Target band gap within a set of crystals of four elements

Which of 10 crystals of four elements has a band gap of 1.40 eV, within 0.10 eV? To answer this, candidates are calculated one after another using PBEsol in CP2K.

Earlier calculations give the following values of formation energy for the candidates.

```
candidate,formation energy (eV/atom)
Ga6SbAsP4 (Pm),-0.2828
KHf2BiO6 (I-42m),-2.7388
CaMgC2O6 (R-3),-2.1688
Li2CoSnS4 (I-42m),-0.7076
Si2GeSnO8 (C2),-2.0354
Sc2AlInN4 (P2/m),-1.2849
ZrNbPb2O6 (R3m),-2.2961
Ba2SrHf3O9 (Cmmm),-3.5308
La2YScO6 (P4/mmm),-3.2029
ZrTiMo2Si4 (Pmm2),-0.3873
```

The choice is guided by earlier results for crystals of four elements, in which a higher formation energy usually accompanies a smaller band gap. A first calculation, for Si2GeSnO8, returns 3.12 eV. With the value above the target, a candidate with a higher formation energy is needed, and Li2CoSnS4 (-0.7076 eV/atom) gives 0.31 eV. Linear estimate from the last two results: formation energy about -1.2227 eV/atom. Closest remaining candidate: Sc2AlInN4, at -1.2849 eV/atom. Result: 1.38 eV. That matches the target of 1.40 eV to within tolerance, so this crystal is the one sought, found after three runs.